## The thickness of a film with (11-20) faces at which Al3Ni (R-3m) reaches the wanted density of states near the Fermi level

The question was which thickness of a film with (11-20) faces brings the density of states near the Fermi level of Al3Ni (R-3m) to 0.654 states/eV per atom, give or take 0.010 states/eV per atom. I answered it with PBE runs in Quantum ESPRESSO. We can only run it at 4.3, 5.7, 7.2 and 8.6 Å.

At 7.2 Å, the result was 0.486 states/eV per atom. That was below the target, and one run can't show the direction. A second run at 5.7 Å gave 0.540 states/eV per atom. Still short of the target, though the direction was right. I tried 4.3 Å next. The result was 0.658 states/eV per atom. This lies within the tolerance of the target. The search took three runs.

Here are all the runs, in the order I made them.

| thickness (Å) | DOS within 0.2 eV of the Fermi level (states/eV per atom) |
|---|---|
| 7.2 | 0.486 |
| 5.7 | 0.540 |
| 4.3 | 0.658 |